Locating the strain along [100] under uniaxial stress at which SrCaMn2Bi4 (P4mm) reaches a target uniaxial stress

Target: a uniaxial stress of 0.708 GPa for SrCaMn2Bi4 (P4mm), within 0.100 GPa. Variable: strain along [100] under uniaxial stress. Method: PET-OMat-S in UPET. Runs are available only at -2.4, -1.2, +1.2 and +2.4 %.

The first run, at +2.4 %, gives 1.259 GPa.

Current result: too high. Because more stretching needs more tensile stress, the search moves to +1.2 %. Result: 0.645 GPa. This meets the target of 0.708 GPa within tolerance, so no further runs are needed.